**Locating a wanted work function among films with (001) faces that contain tin**

Here the question is which of 10 films with (001) faces that contain tin reaches a work function of 2.5 eV, within 0.1 eV. We answer it by calculating one candidate after another with PBEsol in SIESTA.

For each candidate, earlier calculations already provide the mean nearest-neighbour distance. The following table summarises these values.

| candidate | crystal structure | film | mean nearest-neighbour distance (Å) |
|---|---|---|---|
| Cu2AuSn(001) | Cmcm | 8.8 Å | 2.6947 |
| Au3Pd4Sn8(001) | – | 10 Å, Pd at the surface | 2.6393 |
| Sn(001) | fcc | 9.5 Å | 3.2581 |
| AgAu2Sn(001) | Cmcm | 12.3 Å | 2.9148 |
| AuSn4(001) | – | 10 Å, Sn at the surface | 2.8032 |
| BaSn(001) | Cmcm | 9.5 Å | 3.2656 |
| Au3Sn8Bi4(001) | – | 10 Å, Bi at the surface | 2.8255 |
| Ti3AlGaSn(001) | – | 14 Å, Sn at the surface | 2.7513 |
| CuAuSn(001) | I4/mmm | 19.4 Å | 2.6965 |
| Au3Sn8Sb4(001) | – | 10 Å, Sb at the surface | 2.8227 |

The choice follows a trend from earlier results for films with (001) faces that contain tin: those with a larger mean nearest-neighbour distance mostly have a smaller work function. First in line is Au3Pd4Sn8(001), with a calculated work function of 4.5 eV. Since the value is too high, the search moves to BaSn(001), whose mean nearest-neighbour distance is larger at 3.2656 Å. Its result is 2.6 eV. This matches the target of 2.5 eV, and the search stops after two runs.